Which biaxial strain in the (0001) plane gives NiSb (NiAs type) a density of states near the Fermi level of 0.47 states/eV per atom? A result within 0.01 states/eV per atom counts as a hit. Runs are made with PBEsol in VASP. Settings in between cannot be run. The allowed settings are -2, -1, 0, +1 and +2 %.

The first setting tried is 0 %. It yields 0.51 states/eV per atom. This value is too high. One run does not show which way to go. So we make a second run at +2 %. It gives 0.57 states/eV per atom.

A linear estimate from the last two runs points to about -1.3 %. We take the nearest setting, -1 %. The result is 0.47 states/eV per atom. This value is close enough to the target. No further runs are needed.

The table below lists all runs described above, in the order in which they were made.

```
strain (%)	DOS within 0.2 eV of the Fermi level (states/eV per atom)
0	0.51
2	0.57
-1	0.47
```